### Matching a wanted substitution energy among point defects in crystals that contain gallium

Using r2SCAN in the unnamed plane-wave code, we calculate the substitution energy of 14 point defects in crystals that contain gallium one by one until one reaches 3.40 eV within 0.30 eV. Earlier calculations give the following distance to the site's neighbours for the candidates:

| candidate | crystal structure | defect | mean distance to neighbours (Å) |
|---|---|---|---|
| Ga3InSe4 | – | Hg-doped, sheet, cell of 32 atoms | 2.637 |
| GaAgSe2 | I-42d | Zn-doped, cell of 40 atoms | 2.442 |
| Ga2CuAsSe2 | I-4m2 | Ge-doped, cell of 54 atoms | 2.382 |
| AlGaO3 | R-3 | Hg-doped, cell of 40 atoms | 2.225 |
| GaCuHg2Se4 | I-4 | Zn-doped, cell of 40 atoms | 2.449 |
| Ga2HgSe4 | I-4 | Br-doped, cell of 35 atoms | 2.772 |
| Ti2GaC | P6_3/mmc | Si-doped, cell of 32 atoms | 2.923 |
| AlGa3P4 | P-4m2 | C-doped, cell of 32 atoms | 2.030 |
| AlGaBAs3 | P3m1 | Zn-doped, cell of 54 atoms | 2.384 |
| GaP | zinc blende | Mo-doped, cell of 32 atoms | 2.351 |
| GaInSbAs | Pmm2 | Pb-doped, cell of 32 atoms | 2.872 |
| AlGaB4N6 | Cm | Pb-doped, cell of 72 atoms | 2.095 |
| GaCuTe2 | I-42d | Ge-doped, cell of 32 atoms | 2.758 |
| Ga3In4AsP6 | Cm | C-doped, cell of 28 atoms | 2.137 |

Among point defects in crystals that contain gallium, a larger distance to the site's neighbours has mostly gone with a lower substitution energy in earlier results, and the choice follows this.

We start with Pb-doped AlGaB4N6. Its substitution energy comes out as 10.47 eV. Too high. We move to a larger distance to the site's neighbours and take Br-doped Ga2HgSe4 (2.772 Å), which gives 0.80 eV. Linear estimate from the last two results: distance to the site's neighbours about 2.590 Å. Nearest remaining: Hg-doped Ga3InSe4, with 2.637 Å, giving 1.69 eV. A straight line through the last two results puts the target at a distance to the site's neighbours of about 2.378 Å. Of the remaining candidates, Ge-doped Ga2CuAsSe2 comes nearest (2.382 Å) and gives 0.96 eV. The result for Ge-doped Ga2CuAsSe2 runs against the rule of thumb, showing that distance to the site's neighbours is not the only factor. We continue. Since the value is too low, we pick C-doped Ga3In4AsP6, whose distance to the site's neighbours is smaller at 2.137 Å. The result is 3.33 eV. With the target, 3.40 eV, met, this is the crystal sought. The search ends after five runs.